Question: which of 11 crystals that contain cobalt has a formation energy of -0.188 eV/atom, within 0.020 eV/atom? The formation energy is calculated with r2SCAN in VASP 6.6.1, one candidate at a time. The table below gives the mean nearest-neighbour distance of every candidate. These values come from earlier calculations.

| candidate | mean nearest-neighbour distance (Å) |
|---|---|
| Co3PdSi4 (R3) | 2.3289 |
| ZrCo6Ge6 (P6/mmm) | 2.4283 |
| Al4Co2Pt (Cm) | 2.4830 |
| ZrHfCo4 (F-43m) | 2.5415 |
| AlCoCuIr (P3m1) | 2.5143 |
| FeCoNi2B4 (Pm) | 1.9429 |
| Co2SiGe3 (Pn-3m) | 2.3918 |
| CoCu4IrWMo (Amm2) | 2.4864 |
| Al8Co (I4/mmm) | 2.6593 |
| Co4Pt5 (I4/mmm) | 2.5824 |
| LiCoAs (P4/nmm) | 2.4453 |

The choice follows a trend seen in earlier results for crystals that contain cobalt. There, a larger mean nearest-neighbour distance mostly means a higher formation energy. Al4Co2Pt is calculated first. It gives -0.540 eV/atom. Below the target. A larger mean nearest-neighbour distance is needed, so Co4Pt5 comes next, with 2.5824 Å. Its result is -0.122 eV/atom. Linear estimate: a mean nearest-neighbour distance of about 2.5667 Å. Nearest remaining candidate: ZrHfCo4, with 2.5415 Å. Result: -0.185 eV/atom. That matches -0.188 eV/atom. Search done after three runs.